For 9 crystals of space group P3m1, the task is to find one whose minimum direct gap equals 0.85 eV within 0.03 eV, by calculating the minimum direct gap of single candidates in CP2K with rev-vdW-DF2. The table below lists the candidates together with their mean atomic mass, which is available beforehand.

```
candidate  mean atomic mass (u)
Mo4Se5S3                  72.90
Mo2Te3Se                 108.95
HfTiS4                    59.10
BaAlSiH                   48.35
MgHgTe2                  120.02
HfSiC2                    57.65
ZrSiC2                    35.83
YAlBN3                    28.12
TiSiC2                    24.99
```

For crystals of space group P3m1, earlier results indicate that the minimum direct gap is mostly smaller where the mean atomic mass is higher. The candidates are chosen on this basis.

A first calculation for BaAlSiH gave a minimum direct gap of 1.18 eV. Since the value was above the target, Mo4Se5S3 was tried next, with a higher mean atomic mass of 72.90 u. The result was 0.97 eV. To bring the value down, the search moved to a higher mean atomic mass: Mo2Te3Se, with 108.95 u, gave 0.84 eV. The target of 0.85 eV is thereby met within the tolerance, and this crystal is identified as the one sought.